At which strain along [110] under uniaxial stress does NbO2 (I4_1/amd) have a uniaxial stress of −1.37 GPa? A deviation of up to 0.20 GPa is accepted. The search uses r2SCAN calculations run in VASP 6.6.1. The set of accessible settings is limited to -1, -0.5, +0.5 and +1 %.

Run 1: +1 %. Result: 2.47 GPa. The current value is too high. It is known that more stretching needs more tensile stress. The next setting is chosen on that basis. The run uses −0.5 %. It gives −1.23 GPa. With −1.23 GPa, the run at −0.5 % matches the target of −1.37 GPa. No further runs are needed.